Searching crystals of space group C2/m for a given formation energy

Question: which of 12 crystals of space group C2/m has a formation energy of -0.49 eV/atom, within 0.09 eV/atom? Formation energy was calculated one candidate at a time with MACE-MPA-0+D3(BJ) in MACE.

Known volumes per atom from earlier calculations, per candidate:

| candidate | volume per atom (Å³) |
|---|---|
| Hg6Si2O7 | 17.3 |
| HgSiO3 | 13.0 |
| YAl2Cu3O6 | 11.6 |
| As2Se3 | 24.3 |
| Hf3GeO8 | 11.8 |
| Na2CO3 | 11.6 |
| Mg2P2O7 | 10.7 |
| InSe | 26.4 |
| In2CuAuO4 | 14.6 |
| LaAlAg2O4 | 14.8 |
| SnSeS | 23.8 |
| YIn2Cu3O6 | 14.6 |

Previous results for crystals of space group C2/m say that a larger volume per atom mostly means a higher formation energy, at least within this group. The search relies on that.

Hg6Si2O7 first: -1.42 eV/atom.

Too low. Moving to a larger volume per atom, I ran SnSeS (volume per atom 23.8 Å³) and got -0.48 eV/atom.

That is close enough to -0.49 eV/atom to be within the tolerance, so this crystal is the one sought.